# Which of the crystals of three elements has the formation energy we want

Out of 9 crystals of three elements, we look for one with a formation energy of −0.46 eV/atom, within 0.03 eV/atom, and compute the formation energy one candidate at a time with r2SCAN in VASP.

Earlier calculations tell us the mean nearest-neighbour distance of all the candidates. Let us write them down.

```
candidate  structure  mean nearest-neighbour distance (Å)
TaTl3Se4       I-43m                               2.7231
ScInN2      I4_1/amd                               2.2490
Zn2AsBr         R-3m                               2.6471
Al2SiO5         Cmcm                               1.7738
AlIn4P5          R3m                               2.4932
Ag2Pd3Sn        C2/m                               2.7622
HfAlCo2       P4/mmm                               2.5789
Si3Ge3N8        R-3m                               1.8898
Pd4SiGe3          Pm                               2.4752
```

If we look at earlier results for crystals of three elements, a larger mean nearest-neighbour distance mostly comes with a higher formation energy. We choose the next candidate with that in mind.

We start with Si3Ge3N8, and its formation energy comes out at −0.64 eV/atom. That lands too low. We choose ScInN2, which has a larger mean nearest-neighbour distance of 2.2490 Å, and get −1.04 eV/atom. That goes against the rule of thumb: ScInN2 takes us away from the target. Clearly mean nearest-neighbour distance isn't the whole story, so we continue. Since we're below the target, we try Pd4SiGe3, with its larger mean nearest-neighbour distance of 2.4752 Å. It gives −0.45 eV/atom. That is the one we want, so we stop the search after three runs.